At which pressure does the density of PtSn2Se2S4 (P3m1) reach 6.852 g/cm³, within 0.030 g/cm³? This is answered by calculations with LDA in VASP. For this question, the available settings are 0, 1, 2, 3 and 4 GPa only.

The search starts at 0 GPa. The result there is 6.312 g/cm³. The value so far is too low. Since pressure raises the density, the next setting is 1 GPa, which gives 6.484 g/cm³. A straight line through the last two runs reaches the target at about 3.1 GPa. The nearest available setting is 3 GPa, which gives 6.742 g/cm³. A linear estimate gives about 3.9 GPa. The next run uses the nearest available setting, 4 GPa, and yields 6.845 g/cm³. This meets the target of 6.852 g/cm³ within the tolerance. The search is complete.